For TaC (rock salt), we look for the strain along [111] under uniaxial stress that brings the maximum zone-centre phonon frequency without LO shift to 558.8 cm⁻¹, to within 1.0 cm⁻¹, using LDA calculations in the unnamed code. For this, the options are -1.5, 0, +1.5 and +3 %, with nothing outside that list.

Run one is at 0 % and comes out at 571.5 cm⁻¹.

The value is too high so far. One run is not enough to tell which direction helps, so we try +3 % next, which gives 558.6 cm⁻¹. That falls within tolerance, which finishes the search in two runs.